**Finding the biaxial strain in the (001) plane that gives Ta2VMoC4 (C2/m) a target volume per atom**

To find the biaxial strain in the (001) plane at which Ta2VMoC4 (C2/m) has a volume per atom of 10.752 Å³ (within 0.020 Å³), I ran a series of r2SCAN calculations in VASP. The available settings are limited to -1, 0, +1 and +2 %, so the answer has to be taken from among these.

At 0 %, the calculation gives 10.457 Å³.

Because stretching a crystal usually gives it more volume, and the current value is too low, the appropriate next step is +1 %. The run there gives 10.604 Å³.

A straight line through the last two runs reaches the target at about +2.0 %. The nearest available setting is +2 %, which gave 10.754 Å³.

This meets the target within the tolerance. The search is complete after three runs.